Task: among 10 crystals of space group R3m, find one with an effective electron mass of 0.266 mₑ ± 0.004 mₑ. Candidates are calculated one by one with SCAN in VASP. The crystal structures had been relaxed beforehand with r2SCAN. From earlier calculations, the band gap is available for every candidate. These values are tabulated below.

| candidate | band gap (eV) |
|---|---|
| K4BeAsP | 1.373 |
| Al4CdAs4Te | 0.996 |
| Si9Ge | 0.769 |
| Al4CdAs4S | 1.914 |
| Al4CdAs4Se | 1.883 |
| K4MgAsP | 0.777 |
| GaBAsP | 0.946 |
| GaIn4AsP4 | 0.369 |
| K4ZnAsP | 1.178 |
| ScH3C3O6 | 4.063 |

Previous results show that, for crystals of space group R3m, the band gaps and effective electron masses mostly rise together: a larger band gap goes with a larger effective electron mass. The choice was made accordingly. Starting with Al4CdAs4Te, an effective electron mass of 0.340 mₑ is obtained. To bring the value down, Si9Ge is calculated (band gap 0.769 eV, smaller): 0.265 mₑ. This matches the target within the tolerance, and the search ends with this crystal.